The aim is to find the pressure at which the density of BaSc2SnO6 (R32) reaches 5.81 g/cm³, within 0.03 g/cm³. This is determined by calculations with PET-OMat-S in UPET. Runs can be carried out at 0, 4, 8, 12 and 16 GPa only.

Starting at 0 GPa, the value obtained is 5.25 g/cm³. At this stage the result is too low. It is known that pressure raises the density. The search therefore moves to 4 GPa, where the calculated value is 5.44 g/cm³. A straight line through the last two runs reaches the target at about 11.8 GPa. The nearest available setting is 12 GPa, which gives 5.76 g/cm³. Since the previous step moved toward the target without reaching it, the setting is advanced to 16 GPa, where the result is 5.89 g/cm³. The workflow reports no setting within the tolerance. The target of 5.81 g/cm³ falls between the results for the adjacent settings 12 GPa and 16 GPa. The smaller deviation occurs at 12 GPa, which gives 5.76 g/cm³, and a straight-line interpolation between the two results reaches the target at about 13.5 GPa.